For Cu5W (P6_322), the pressure giving a lattice parameter a of 4.4425 Å within 0.0040 Å is sought by calculation (PET-MAD-S 1.6, UPET 0.3.1). Available settings for the runs: 0, 3, 6, 9 and 12 GPa. No other values can be run.

Starting at 3 GPa, the result is 4.4624 Å. With the value too high, 9 GPa is taken next, since pressure usually shortens the lattice parameters. Obtained: 4.4197 Å. Straight-line estimate: 5.8 GPa. Next run at the nearest available setting, 6 GPa. Result 4.4403 Å. Search complete after three runs: 6 GPa, with 4.4403 Å.